Target: a density of states near the Fermi level of 1.112 states/eV per atom for Hf2Cu (I4/mmm), give or take 0.060 states/eV per atom. The setting to find is the thickness of a film with (001) faces. Calculations are done with PBEsol in VASP 6.6.1. The available settings are 5.5, 11, 16.5 and 22 Å. There are no runs at any other setting.

We start at 5.5 Å. That gives 2.267 states/eV per atom.

Too high at an extreme setting means the search can only move one way. The next run uses 11 Å and returns 1.698 states/eV per atom.

Closer, but not there yet. Further in the same direction, at 16.5 Å, we get 1.361 states/eV per atom.

Same direction, one step further: 22 Å, with 1.108 states/eV per atom.

That is within the tolerance, so the search stops here.